We search for the thickness of a film with (111) faces that brings the minimum direct gap of K2S (antifluorite) to 1.965 eV ± 0.009 eV. All runs use PW91 in Quantum ESPRESSO 7.5. All structures had first been relaxed using r2SCAN. Calculations can be done at 4.3, 8.6, 12.9 and 17.2 Å only.

The search begins at 12.9 Å, which gives 2.120 eV. This is too high. One run does not show which way to go, so a second run is made at 17.2 Å. It gives 2.140 eV.

Wrong direction. The next setting is 8.6 Å, on the other side, which gives 2.067 eV. The last step went the right way but not far enough. The next run is at 4.3 Å. It gives 1.960 eV. The result meets the target of 1.965 eV within the tolerance. The search ends after four runs.

The table below lists all runs in the order they were made.

| thickness (Å) | minimum direct gap (eV) |
|---|---|
| 12.9 | 2.120 |
| 17.2 | 2.140 |
| 8.6 | 2.067 |
| 4.3 | 1.960 |